This search looks for the share of V replaced by Nb at which TaVN2 (P-6) reaches a density of 10.619 g/cm³, within 0.030 g/cm³. I ran the calculations with RPBE in VASP. Calculations can be carried out at 0, 33.3, 66.7 and 100 % and at no other setting.

At 66.7 %, the first result was 10.387 g/cm³.

The value is below the target. To find the direction, I tried 100 %, which gave 10.624 g/cm³. The result lies within the tolerance of the target, so no further runs are needed.